**Search among films with (100) faces for a crystal with a set ionisation energy**

Among 12 films with (100) faces, a crystal with an ionisation energy of 6.52 eV, within 0.08 eV, is sought. Candidates are calculated one after the other with r2SCAN in the unnamed code. The structures used here had been relaxed beforehand with PBEsol. The following table lists the band gap of the candidates, taken from earlier calculations.

```
candidate        crystal structure                     film  band gap (eV)
GaInO3(100)                      –  13 Å, In at the surface            2.5
PdRuGe2(100)                  P2_1                    4.8 Å            0.2
Bi2SeO2(100)                I4/mmm                    7.7 Å            1.7
CuBiTeO(100)                P4/nmm                    8.0 Å            0.2
TiCdCu2S4(100)               I-42m                    5.4 Å            1.5
PaSbP(100)                       –    9 Å, P at the surface            0.2
HfVO4(100)                    P2_1                    4.8 Å            0.8
CuBiS2(100)                   Pnma                   15.4 Å            0.4
MgZn4O5(100)                   I-4                    3.6 Å            1.8
Si2Ge4Sn3C(100)               Imm2                    4.0 Å            0.5
InAgSe2(100)                P4/nmm                    7.9 Å            0.2
Si5Ge4C(100)                  Imm2                    3.7 Å            0.8
```

Among films with (100) faces, a larger band gap has mostly been found together with a higher ionisation energy in earlier results. The choice of the next candidate is guided by this.

A first calculation was made for CuBiTeO(100), giving 3.86 eV.

The value is too low. The search moves to a larger band gap. For GaInO3(100), with 2.5 eV, the result is 7.02 eV.

That is too high, so the next candidate should have a smaller band gap: MgZn4O5(100), with a band gap of 1.8 eV. It gives 6.56 eV.

The target of 6.52 eV is met by this crystal, so the search is ended here.